The aim of this search is to find the pressure at which the band gap of YScAlN3 (Imm2) reaches 0.85 eV, within 0.01 eV. Each setting is checked by a calculation with SCAN in VASP. The geometries entering the workflow had already been relaxed using PBEsol, not the method of the property calculations. No runs can be made between the listed settings, which are 0, 4, 8 and 12 GPa.

The initial run is made at 0 GPa and returns 0.97 eV. With the starting setting at the edge of what is available and its result above the target, the search can only proceed in one direction. It moves to 4 GPa, where the calculation returns 0.93 eV. A straight line through the last two runs reaches the target at about 12.0 GPa. The nearest available setting is 12 GPa, which gives 0.85 eV. This meets the target within the allowed tolerance, and the search ends with three runs in total.